Here I try to find, out of 10 tin vacancies in crystals that contain oxygen, one whose defect formation energy is 2.4 eV within 0.2 eV. Each candidate is calculated separately with MACE-MPA-0+D3(BJ) in MACE 0.3.16. From earlier calculations, I already have the outward shift of the neighbours for every candidate:

| candidate | crystal structure | defect | mean outward shift of neighbours (Å) |
|---|---|---|---|
| GeSn3O8 | P2/m | Sn vacancy (site 1 of 2), cell of 47 atoms | 0.0 |
| GeSnO4 | Pmn2_1 | Sn vacancy, cell of 23 atoms | 0.1 |
| SnPbO3 | Cmcm | Sn vacancy, cell of 29 atoms | 0.3 |
| ZrGeSn2O8 | I-4 | Sn vacancy (4-fold site), cell of 23 atoms | 0.1 |
| Zn2GeSnO6 | R3 | Sn vacancy, cell of 39 atoms | 0.1 |
| BaSnO3 | cubic perovskite | Sn vacancy, cell of 39 atoms | 0.1 |
| Zn2SnO4 | spinel | Sn vacancy, cell of 27 atoms | 0.2 |
| SiGeSn2O8 | I-4 | Sn vacancy (8-fold site), cell of 23 atoms | 0.1 |
| MgSn5O6 | Cm | Sn vacancy (site 5 of 5), cell of 35 atoms | 0.3 |
| Cd2SnO4 | spinel | Sn vacancy, cell of 27 atoms | 0.2 |

My choice was guided by earlier results for tin vacancies in crystals that contain oxygen. In these, a larger outward shift of the neighbours mostly comes with a lower defect formation energy.

For the Sn vacancy in ZrGeSn2O8, the first candidate, I get 10.6 eV. The result is too high. I move to a larger outward shift of the neighbours and try the Sn vacancy in MgSn5O6 (0.3 Å), which gives 2.3 eV. So this crystal is the one I was looking for, found after two runs.